Using r2SCAN in VASP 6.6.1, runs at several settings of biaxial strain in the (100) plane are made until the density of TiSn3Se2S6 (C2) lies within 0.01 g/cm³ of 4.36 g/cm³. Runs can be done only at -1.6, -0.8, 0, +0.8 and +1.6 %.

At 0 %, the first run gives 4.39 g/cm³. So far the result is too high, and stretching a crystal usually lowers its density. This points to +1.6 % as the next setting. It gives 4.32 g/cm³. From the last two runs, a linear estimate gives about +0.69 %. Of the settings available, +0.8 % is nearest: 4.36 g/cm³. This is within the tolerance, so the search ends here.

For reference, here are all the runs in the sequence in which they were made.

```
strain (%)	density (g/cm³)
0	4.39
1.6	4.32
0.8	4.36
```